This memo tracks a search over 14 crystals of four elements. Target density of states at the Fermi level: 0.37 states/eV per atom, within 0.04 states/eV per atom. Runs use LDA in GPAW 26.7.0, one crystal at a time. The input structures had already been relaxed using PBEsol. The table lists the known mean atomic mass of each candidate.

```
candidate    structure  mean atomic mass (u)
Ti3Co3SiGe2      P-62m                 54.86
Hf3Co3SiGe2      P-62m                 98.40
Si5Ge2Sn2C        Imm2                 53.51
La2MnCoPb2       P-4m2                134.35
Y2MnCoPb2        P-4m2                117.68
NbMnGaCo         F-43m                 69.12
NbMnInCo         F-43m                 80.40
NiCuAg4Sn2       P-4m2                 98.89
Nb3Co3SiGe2      P-62m                 69.87
GaInSbN           P3m1                 80.08
NbMnTlCo         F-43m                102.79
InBSbN            P3m1                 65.35
LaYPt4Si4         P4mm                112.05
InTlSbN           P3m1                113.74
```

Guide for the choice: among crystals of four elements, a higher mean atomic mass has mostly come with a higher density of states at the Fermi level in earlier results. First candidate: LaYPt4Si4. Its density of states at the Fermi level is 0.52 states/eV per atom. Too high. We choose NbMnTlCo, with a lower mean atomic mass of 102.79 u. It gives 0.34 states/eV per atom. The target was 0.37 states/eV per atom. This crystal meets it, so the search stops.